At which number of layers does the mean nearest-neighbour distance of GeSe (Pnma) come to 2.5389 Å, within a tolerance of 0.0010 Å? To answer this, a series of rev-vdW-DF2 calculations was run in Quantum ESPRESSO 7.5. Calculations are available only at 1, 2, 3 and 4 layers, so the answer can be given only in terms of these settings.

The search begins at 2 layers, where the calculation yields 2.5532 Å. This is too high, and a single run does not show in which direction the setting should move, so a second run is made at 4 layers, giving 2.5667 Å.

The direction of the last step was wrong, and the search accordingly moves to 1 layer, on the other side, where the result is 2.5388 Å. This lies within the tolerance of the target, and the search therefore ends here.